To find the biaxial strain in the (100) plane that brings the in-plane stress of Zr3HfC2N2 (Cm) to 3.9 GPa within 0.8 GPa, a series of PBE calculations was run in SIESTA. Calculations are, however, available only at -1.5, -0.75, +0.75 and +1.5 %, so the answer must be drawn from these settings alone.

The first run, at +1.5 %, gives 7.3 GPa. Because more stretching needs more tensile stress, a value that is too high indicates which side of the range to explore. The next run, at +0.75 %, yields 3.7 GPa. This agrees with the target of 3.9 GPa to within the tolerance, and the search ends after two runs.